### Biaxial strain in the (0001) plane as a control on the density of WMo6 (R-3)

At which biaxial strain in the (0001) plane does the density of WMo6 (R-3) reach 11.613 g/cm³, within 0.020 g/cm³? We answer this with EAM calculations in LAMMPS. The choice of settings is limited to -3, -2, -1 and 0 %.

The search begins at 0 %, with a result of 11.479 g/cm³. So far the result is too low. We know that stretching a crystal usually lowers its density. This points to -2 % as the next setting, which gives 11.717 g/cm³. A straight line through the last two points hits the target at about -1.1 %. At -1 %, the closest available, we obtain 11.602 g/cm³. The result lies within the tolerance, and the target of 11.613 g/cm³ is met after three runs.